Let me now determine at which pressure the lattice parameter a of ZnSiN2 (P3m1) equals 3.0195 Å to within 0.0010 Å. I calculate it with PBEsol, running VASP 6.6.1. For this question I work with the settings 0, 1.5, 3 and 4.5 GPa only, because those are the ones at which a run can be done.

My first calculation is at 0 GPa. It gives 3.0437 Å.
Since the value is too high and pressure usually shortens the lattice parameters, I shift to 3 GPa. The result there is 3.0268 Å.
The linear estimate from the last two runs is about 4.3 GPa. The nearest setting I can use is 4.5 GPa, and there I obtain 3.0188 Å.
The result lies within the tolerance of the target, so I am done after three runs.